Which strain along [110] under uniaxial stress gives PbTiO3 (I4/m) the wanted band gap

Using CP2K 2026.2 with optB88-vdW, runs for PbTiO3 (I4/m) at different values of strain along [110] under uniaxial stress are made until the band gap comes within 0.004 eV of 2.435 eV. Of all possible settings, only -1, 0, +1 and +2 % can be used in a run.

First run at 0 %: 2.373 eV. That is too low, and one run does not show which way to move, so a second run goes at +1 %. It gives 2.401 eV. The target should fall at about +2.2 %, going by a straight line through the last two runs. +2 % is the nearest available choice and gives 2.437 eV. This meets the tolerance. Search finished.